### Which share of In replaced by Ga gives In2HgSe4 (I-4) the band gap we want?

For In2HgSe4 (I-4), the aim is a band gap of 0.890 eV, within 0.020 eV. The question is what share of In replaced by Ga gets there, and PBE calculations in SIESTA answer it. Structural relaxation was done beforehand, with r2SCAN. The search is confined to 0, 25, 50, 75 and 100 %, as these are the only settings at which runs can be made.

To begin with, a calculation at 0 % yields 0.807 eV. A shortfall at the very edge of the range tells us where not to look. The search therefore continues on the one remaining side with 25 %, which returns 0.878 eV. Close enough: the search is complete.